The question is at which pressure the mean nearest-neighbour distance of MgCl2 (R-3m) reaches 2.481 Å, within 0.002 Å. Calculations with PBE+D3(BJ) in VASP are used to answer it. The accessible settings are limited to 0, 1, 2 and 4 GPa, and the answer is therefore confined to these values.

The initial run at 0 GPa returned 2.501 Å. Given that pressure usually brings the atoms closer together, a value that is too high indicates on which side the next setting should lie. Accordingly, 1 GPa was chosen and gave 2.488 Å. According to a linear estimate based on the last two runs, the target lies at about 1.5 GPa. The nearest possible setting is 2 GPa, and it gave 2.476 Å. No available setting gives a result within the tolerance. The two settings on either side of the target of 2.481 Å are 1 GPa and 2 GPa, and the closer of them is 2 GPa, which gave 2.476 Å. Linear interpolation between their results indicates a setting of about 1.6 GPa.